### Search over pressure for a given volume per atom of Al2O3 (R-3c)

For Al2O3 (R-3c), the volume per atom depends on the pressure. Runs with PET-MAD-S 1.6+D3(BJ) in UPET find the pressure that gives 8.375 Å³, within 0.010 Å³. Runs are possible only at 0, 2, 4 and 8 GPa.

The first run, at 0 GPa, gives 8.439 Å³. Result so far: too high. From physics, pressure lowers the volume per atom. The search therefore continues with 4 GPa, which gives 8.306 Å³. A linear estimate from the last two runs gives about 1.9 GPa. The run is made at 2 GPa, the nearest setting. Result: 8.371 Å³. This lies within the tolerance. The search is complete after three runs.